### Searching among chlorine-doped crystals that contain sulfur for a chosen substitution energy

Among 8 chlorine-doped crystals that contain sulfur, the search is for a crystal with a substitution energy of 0.37 eV, allowing 0.05 eV. Each candidate's substitution energy is computed in turn with rev-vdW-DF2 in VASP. Each candidate's distance to the site's neighbours is known from earlier work of this kind and is shown in the following table.

\begin{tabular}{lrrr}
\hline
candidate & crystal structure & defect & mean distance to neighbours (Å) \\
\hline
ZrTiSeS3 & P3m1 & Cl-doped, cell of 24 atoms & 2.64 \\
TaWSe2S2 & P3m1 & Cl-doped, cell of 24 atoms & 2.51 \\
SnPbSeS & P3m1 & Cl-doped, cell of 36 atoms & 3.01 \\
TaMoS4 & P-6m2 & Cl-doped, cell of 24 atoms & 2.50 \\
PdPtSe3S & P2\_1 & Cl-doped, cell of 24 atoms & 2.62 \\
TaSnSe2S2 & Pm & Cl-doped, cell of 24 atoms & 2.78 \\
W4SeS7 & P3m1 & Cl-doped, cell of 36 atoms & 2.54 \\
Pt2TeSeS2 & P3m1 & Cl-doped, cell of 24 atoms & 2.57 \\
\hline
\end{tabular}

Previous results for chlorine-doped crystals that contain sulfur reveal that the distance to the site's neighbours and the substitution energy tend to move in opposite directions, those with a larger distance to the site's neighbours mostly having a lower substitution energy. This helps to narrow the search.

1. For Cl-doped Pt2TeSeS2, the first crystal examined, the result is 0.47 eV.
2. Since the value is too high, the next candidate should have a larger distance to the site's neighbours. Cl-doped PdPtSe3S, with 2.62 Å, gives 0.36 eV.

This crystal is therefore the one sought, and the search ends here.